This section describes a search among 14 crystals that contain oxygen for a density of 5.544 g/cm³, allowing 0.100 g/cm³. Candidates are calculated one at a time with AM05 in VASP.

The known values of the mean atomic mass for all candidates are collected in the table below.

| candidate | mean atomic mass (u) |
|---|---|
| LiZr2SbO6 (P4/mmm) | 41 |
| Ba2TaBiO6 (Pmm2) | 76 |
| BaSrHf2O6 (P4/mmm) | 68 |
| MgHg4O5 (R3m) | 91 |
| Ba2TiNbO6 (P4/mmm) | 51 |
| CaAsO3 (Fm-3m) | 33 |
| Li4ZrPbO6 (C2) | 35 |
| ZnO (zinc blende) | 41 |
| La3AlO (Pm-3m) | 92 |
| MgCuO2 (P-6m2) | 30 |
| NaNb2AgO6 (R3) | 41 |
| Sr2SnPbO6 (I4/m) | 60 |
| V2MoO8 (Cmm2) | 30 |
| HfSiO4 (I4_1/amd) | 45 |

The search is guided by a trend seen in earlier results for crystals that contain oxygen, namely that those with a higher mean atomic mass mostly also have a higher density. The search opens with ZnO, which gives 5.674 g/cm³. To bring the value down, the next candidate is Li4ZrPbO6, with a lower mean atomic mass, namely 35 u. Its result is 5.605 g/cm³. This is close enough to the target of 5.544 g/cm³, so this is the crystal we set out to find.